The task is to find which of 11 crystals of space group P3m1 has a density of 4.712 g/cm³, to within 0.100 g/cm³. The density is calculated for one candidate at a time with LDA in SIESTA. Each candidate's mean atomic mass is known in advance, as shown here.

| candidate | mean atomic mass (u) |
|---|---|
| GaAlP2 | 39.7 |
| Al3SbN2 | 38.5 |
| AlBSbN | 43.4 |
| Al2InSb2As | 81.2 |
| Al2Ga5InSe8 | 71.8 |
| AlGa5As6 | 68.8 |
| AuBiTe2 | 165.3 |
| Ga3InSe2S2 | 68.3 |
| Ga8Sb3As3P2 | 75.6 |
| Mg4SiSnO8 | 26.6 |
| TiMoN | 52.6 |

The selection draws on earlier results for crystals of space group P3m1, in which a higher mean atomic mass has mostly been accompanied by a higher density.

Starting with Ga8Sb3As3P2, the density comes out at 5.255 g/cm³. Being too high, this points towards a lower mean atomic mass. The candidate TiMoN, with a mean atomic mass of 52.6 u, gives 7.412 g/cm³. Contrary to the rule of thumb, TiMoN took the value further from the target, which shows that more than the mean atomic mass is involved. Since the value is too high, the search moves to a lower mean atomic mass and takes Mg4SiSnO8 (26.6 u), which yields 3.996 g/cm³. The straight line through the two latest results meets the target at a mean atomic mass of about 32.0 u. Among the remaining crystals Al3SbN2, with 38.5 u, is closest, and its result is 4.292 g/cm³. From the last two results, a linear estimate puts the target at a mean atomic mass of roughly 55.4 u. Among those left, AlBSbN is nearest with 43.4 u. It yielded 4.758 g/cm³. The result lies within tolerance of the target of 4.712 g/cm³, so the search closes with this crystal.